This study identifies, by calculation, the share of Si replaced by Ge required for the net spin moment per atom of CoSi (CsCl type) to equal 0.32 μB within 0.01 μB. All runs use PBEsol as implemented in GPAW 26.7.0. Runs are available exclusively at 0, 25, 50, 75 and 100 %, and no intermediate settings were examined.

The search begins at 100 %, where the value is 0.35 μB. With the extreme setting yielding an excessive value in the first run, the remaining candidates all lie on a single side. The subsequent calculation at 50 % returns 0.30 μB. The last two runs, joined by a straight line, indicate a setting of about 70 %. The nearest available choice is 75 %, returning 0.32 μB. The target is reproduced within the tolerance, and the search terminates at this point.

A chronological summary of all runs discussed above is provided in the table that follows.

| share replaced (%) | net moment per atom (μB) |
|---|---|
| 100 | 0.35 |
| 50 | 0.30 |
| 75 | 0.32 |